### Selecting from crystals of three elements by longitudinal speed of sound

Among 14 crystals of three elements, one with a longitudinal speed of sound of 5.709 km/s, within 0.200 km/s, is sought. Candidates are calculated one at a time with PET-OMat-S in UPET 0.3.1. For all candidates the mean atomic mass is known beforehand:

\begin{tabular}{lrr}
\hline
candidate & structure & mean atomic mass (u) \\
\hline
TiNbCo2 & P4/mmm & 65 \\
Cd4Te3S & Pm-3m & 108 \\
ReTeS & F-43m & 115 \\
AlCu2Ag & P-6m2 & 65 \\
ZnSnSe2 & R-3m & 86 \\
V5MoN6 & P-6m2 & 36 \\
TiCoCu & Imma & 57 \\
Si4Ge5Sn & I-4m2 & 59 \\
MnCoSb4 & P2/m & 100 \\
InAlN2 & R-3m & 42 \\
Ta2SiGe & Pmmm & 116 \\
Zr5SnN8 & F-43m & 49 \\
Sc4In3N7 & C2/m & 44 \\
TaAlGa2 & I-4m2 & 87 \\
\hline
\end{tabular}

In earlier results for crystals of three elements, mean atomic mass and longitudinal speed of sound mostly move in opposite directions, a higher mean atomic mass coming with lower values of longitudinal speed of sound. The next candidate is chosen accordingly.

The search starts with Cd4Te3S: 3.467 km/s.

The value is too low, so TiNbCo2 is tried next for its lower mean atomic mass of 65 u. It gives 5.777 km/s.

The search therefore ends here with the crystal sought.